# Which biaxial strain in the (0001) plane puts the volume per atom of C (P6_3/mmc) where we want it

At what biaxial strain in the (0001) plane does C (P6_3/mmc) reach a volume per atom of 8.77 Å³, to within 0.02 Å³? Calculations with rev-vdW-DF2 in Quantum ESPRESSO can settle this. For this one, runs can be done at -1, -0.5, 0, +0.5 and +1 % and nowhere in between.

The first run, at 0 %, gives 8.69 Å³.

At this point the result is too low. The physics helps here: stretching a crystal usually gives it more volume. So +1 % is the sensible next step, and it returns 8.88 Å³.

Drawing a straight line through the last two points puts the target near +0.42 %. The closest setting I can use is +0.5 %, and it gives 8.78 Å³.

The result is within the tolerance around the target, which ends the search after three runs.